This search runs through 11 crystals of space group Cmmm that contain ruthenium to find a formation energy of −0.6013 eV/atom, allowing 0.0500 eV/atom. Calculations with PBEsol in GPAW are done for one crystal at a time.

The candidates and their known mean atomic masses are listed here.

```
candidate    mean atomic mass (u)
IrRu                          147
Lu2CoRu5B4                     80
Co2NiRuSi8                     42
Al4Co2PtRu                     65
RuWO4                          58
CoIr2RuSi8                     64
CoRu                           80
RhRu                          102
Al6CuRu5                       61
Al6Co2RhRu3                    57
Ti2NbRu3                       82
```

For crystals of space group Cmmm that contain ruthenium, earlier results indicate that the formation energy is mostly higher where the mean atomic mass is higher. This serves as a guide.

Starting with IrRu, the result is 0.4655 eV/atom. This is too high, so a crystal with a lower mean atomic mass is next: RhRu, with 102 u. It gives 0.4164 eV/atom. A value above the target calls for a lower mean atomic mass. The choice is Al6Co2RhRu3, whose mean atomic mass is 57 u, and its result is −0.7040 eV/atom. A straight line through the two most recent points reaches the target at a mean atomic mass of roughly 61 u. The nearest candidate left is Al6CuRu5, at 61 u, and its result is −0.6038 eV/atom. The target was −0.6013 eV/atom. This crystal meets it within the tolerance, so the search stops here.